**Finding the biaxial strain in the (0001) plane that gives MgZnO2 (R-3m) its target minimum direct gap**

We want the biaxial strain in the (0001) plane at which the minimum direct gap of MgZnO2 (R-3m) comes to 2.46 eV, give or take 0.01 eV. Calculations with PBEsol in CP2K 2026.2 should tell us. The settings available for runs are -1.5, -0.75, 0, +0.75 and +1.5 %, and only those.

We start at 0 % and get 2.52 eV. Too high so far. One run is not enough to know which way to go, so a second one at -1.5 % follows, giving 2.62 eV. A linear estimate from the last two points puts the target near +0.90 %, so we run the closest setting, +0.75 %, and get 2.47 eV. That is inside the tolerance, so the search stops here after three runs.

To keep things easy to follow, all runs so far are collected below in the order they were done.

```
strain (%)  minimum direct gap (eV)
0                              2.52
-1.5                           2.62
0.75                           2.47
```